Determination of the pressure at which LiRh2As (Heusler) attains a prescribed density

For LiRh2As (Heusler), the pressure is sought at which the density amounts to 9.791 g/cm³, with a tolerance of 0.030 g/cm³. Calculations with PBEsol in Quantum ESPRESSO 7.5 serve to find it. The settings open to calculation are restricted to 0, 3, 6 and 12 GPa.

A value of 9.508 g/cm³ results from the first run, at 0 GPa. Because the current result is too low and pressure raises the density, the search proceeds to 6 GPa. The value found there is 9.792 g/cm³. With this result the target of 9.791 g/cm³ is reached within the tolerance, and the search is ended.